At which strain along [1-100] under uniaxial stress does the Fermi velocity of MoP (WC type) reach 6.35 ×10⁵ m/s, within 0.02 ×10⁵ m/s? This is answered by calculations with LDA in VASP. All calculations used structures previously relaxed with PBEsol. The admissible settings are -1.5, -0.75, 0, +0.75 and +1.5 %, and no values between them are computed.

We begin at +0.75 %, which yields 6.20 ×10⁵ m/s. The target is higher than this. A second run, at 0 %, is needed to see in which direction to proceed, and it gives 6.28 ×10⁵ m/s.

The last two results, joined by a straight line, meet the target at about −0.66 %. At −0.75 %, the available setting closest to this, the result is 6.35 ×10⁵ m/s. This is within the tolerance, so the search ends.